We want to find the strain along [11-20] under uniaxial stress that brings the minimum direct gap of ScAlN2 (P3m1) to 3.571 eV, with a tolerance of 0.006 eV, using r2SCAN calculations in GPAW 26.7.0. Before these calculations, the structures were relaxed with PBE, a different method. The setting cannot be varied freely here, because results can be obtained at 0, +1.2, +2.4 and +3.6 % and at no other values.

A first calculation at +2.4 % yields 3.684 eV. We are above the target and do not yet know the direction to move in, so we calculate at +3.6 % as well and get 3.691 eV. Since the value moved away from the target, we go to +1.2 % on the other side instead and find 3.625 eV. From a linear estimate through the last two runs, the target should lie near −0.8 %. The closest setting on offer is 0 %, which gives 3.573 eV. Since this is close enough to the target of 3.571 eV, no further runs are needed.